For Ba2ZrPbO6 (P4/mmm), which biaxial strain in the (110) plane gives a density of 7.07 g/cm³ within 0.01 g/cm³? Calculations with PBE in GPAW 26.7.0 answer this. Runs are possible at -1, -0.5, 0, +0.5 and +1 % only.

We begin at 0 % and get 7.12 g/cm³. Current result: too high. From physics, stretching a crystal usually lowers its density. So the search moves to +1 %. Result: 7.02 g/cm³. The last two points, joined by a straight line, hit the target near +0.50 %. Next run: +0.5 %. Result: 7.07 g/cm³. The result is close enough to 7.07 g/cm³. The search ends here, after three runs.